**Screening of antimony-doped crystals for a target change in volume per atom**

I wanted to find out which of 12 antimony-doped crystals had a change in volume per atom of -0.49 %, within 0.10 %. The candidates were calculated one at a time with PBE+D3(BJ) in VASP 6.6.1.

Earlier calculations had given the distance to the site's neighbours for each candidate, as shown in the following table.

<table>
<tr><th>candidate</th><th>crystal structure</th><th>defect</th><th>mean distance to neighbours (Å)</th></tr>
<tr><td>PtTeS</td><td>P-3m1</td><td>Sb-doped, cell of 24 atoms</td><td>2.6780</td></tr>
<tr><td>VMoSeS3</td><td>P3m1</td><td>Sb-doped, cell of 24 atoms</td><td>2.8115</td></tr>
<tr><td>Ga4Te2SeS</td><td>P3m1</td><td>Sb-doped, cell of 32 atoms</td><td>2.6287</td></tr>
<tr><td>Pt4Te3Se3S2</td><td>P3m1</td><td>Sb-doped, cell of 36 atoms</td><td>2.6187</td></tr>
<tr><td>Bi3Se4</td><td>R-3m</td><td>Sb-doped, cell of 28 atoms</td><td>2.9154</td></tr>
<tr><td>NbW2MoS8</td><td>P-6m2</td><td>Sb-doped, cell of 36 atoms</td><td>2.6014</td></tr>
<tr><td>Sn2TeSeS2</td><td>P3m1</td><td>Sb-doped, +1% biaxial strain in the (0001) plane, cell of 24 atoms</td><td>3.0240</td></tr>
<tr><td>MoTeS</td><td>P3m1</td><td>Sb-doped, cell of 36 atoms</td><td>2.7964</td></tr>
<tr><td>Sn4Se3S5</td><td>P3m1</td><td>Sb-doped, cell of 36 atoms</td><td>2.6552</td></tr>
<tr><td>ZrSeS</td><td>P-6m2</td><td>Sb-doped, cell of 24 atoms</td><td>2.9969</td></tr>
<tr><td>WMoO4</td><td>P-6m2</td><td>Sb-doped, cell of 24 atoms</td><td>2.2001</td></tr>
<tr><td>Pt3Te2Se3S</td><td>P3m1</td><td>Sb-doped, cell of 36 atoms</td><td>2.6525</td></tr>
</table>

Earlier results showed a trend for antimony-doped crystals: those with a larger distance to the site's neighbours mostly had a smaller change in volume per atom. This guided which candidate was tried.

The first calculation was for Sb-doped Pt4Te3Se3S2, and the result was -0.17 %. This was too high, so a crystal with a larger distance to the site's neighbours was chosen next: Sb-doped PtTeS, whose distance to the site's neighbours was 2.6780 Å. It gave -0.54 %. This matched the target of -0.49 %, and the search was stopped.